We look for the pressure that brings the density of Sr2AlSbO6 (Fm-3m) to 6.24 g/cm³, within 0.03 g/cm³, using PBE calculations in VASP. We can compute the crystal only at 0, 5, 10, 15 and 20 GPa.

A first calculation at 0 GPa yields 5.75 g/cm³. The current value is too low. It is known that pressure raises the density, so the search shifts to 5 GPa and finds 5.92 g/cm³.

A linear estimate from the last two results points to about 14.4 GPa. We run the closest setting, 15 GPa, and get 6.22 g/cm³. The value falls inside the tolerance around the target, which ends the search after three runs.